**Tuning the Debye temperature of GaP (zinc blende) by share of Ga replaced by Al**

The question is which share of Ga replaced by Al gives GaP (zinc blende) a Debye temperature of 436.1 K, within 5.0 K. It was answered by calculations with PBEsol in VASP. Bear in mind that we can only look at 0, 25, 50, 75 and 100 %, since those are the settings for which runs can be done here.

A first calculation at 50 % yields 472.1 K. That is too high, and one run alone does not show which way to move, so a second run was made at 0 %. It gives 434.2 K. That meets the target within the tolerance, which ends the search after two runs. By interpolation between the runs, the value would equal 436.1 K at roughly 2.5 %.